For GaInSeS (P-6m2), the pressure is varied until the lattice parameter a is within 0.0070 Å of 3.6693 Å. The runs use PBE+D3(BJ) in CP2K 2026.2. Only the following settings can be computed: 0, 2, 4 and 6 GPa.

The search begins at 0 GPa, which gives 3.8101 Å. The next run uses 4 GPa and gives 3.7139 Å. It was chosen because the value so far is too high and pressure usually shortens the lattice parameters. The last two runs define a straight line that meets the target at about 5.9 GPa. Running at the nearest available setting, 6 GPa, gives 3.6736 Å. The value falls inside the tolerance, which ends the search.